The aim was to find the pressure at which the density of TaNbN2 (P-6m2) reached 12.11 g/cm³, within 0.02 g/cm³. This was answered with PBEsol calculations in VASP 6.6.1. The set of settings was fixed in advance at 0, 3, 6 and 12 GPa, so runs could be made at these values only.

The run at 0 GPa came first and gave 12.00 g/cm³. The result up to this point was too low, and pressure raises the density. The search therefore went on with 6 GPa, which gave 12.20 g/cm³.

A linear estimate from the last two runs put the target at about 3.3 GPa. The run was made at 3 GPa, the nearest available, and gave 12.10 g/cm³. This was within the tolerance, and the search ended after three runs.

The runs were made in the following order.

| pressure (GPa) | density (g/cm³) |
|---|---|
| 0 | 12.00 |
| 6 | 12.20 |
| 3 | 12.10 |